This section determines the biaxial strain in the (001) plane at which TiNb2VSe8 (C2/m) attains a mean nearest-neighbour distance of 2.5367 Å, within 0.0006 Å, using MACE-MPA-0 calculations carried out in MACE 0.3.16. Calculations are available at -0.75, 0, +0.75 and +1.5 % and at no other settings.

The first run, at 0 %, gives 2.5414 Å. So far the result is too high. It is known that stretching a crystal usually moves its atoms apart, and this points the search toward -0.75 %. The value there is 2.5366 Å. The target of 2.5367 Å is thereby met within the tolerance, after two runs in all.